## Finding the strain along [001] under uniaxial stress that gives ZrN (rock salt) a desired maximum zone-centre phonon frequency without LO shift

The question addressed here is at which strain along [001] under uniaxial stress the maximum zone-centre phonon frequency without LO shift of ZrN (rock salt) reaches 498 cm⁻¹, within 3 cm⁻¹, and it is answered by PBE calculations in SIESTA. Calculations are available only at -2.4, -1.6, -0.8 and 0 %, so the answer can be given only in terms of these settings.

The first run, at 0 %, gives 481 cm⁻¹. With the first run at one end of the range producing a value that was too low, only settings lying on one side were left to examine. Of these, -0.8 % came next, and the result was 496 cm⁻¹. No further calculation is required, as this result already lies within the tolerance.